**Finding the pressure that gives YCl3 (P6_3/m) the wanted effective electron mass**

Question: at which pressure does YCl3 (P6_3/m) reach an effective electron mass of 1.026 mₑ, to within 0.010 mₑ? The answer comes from rSCAN calculations run in Quantum ESPRESSO. These calculations start from structures that were relaxed with r2SCAN beforehand. Runs exist for 0, 1, 2 and 3 GPa and for no other settings.

We start at 3 GPa, which gives 0.997 mₑ. At the end of the range, the first run gave a value that is too low. That leaves settings on one side only. Next is 2 GPa, which gives 1.068 mₑ. This search has no setting that works. The target of 1.026 mₑ sits between the results for 2 GPa and 3 GPa, which are next to each other among the available settings, and neither is close enough. Of the two, 3 GPa comes nearest with 0.997 mₑ. A linear interpolation gives about 2.6 GPa for the target.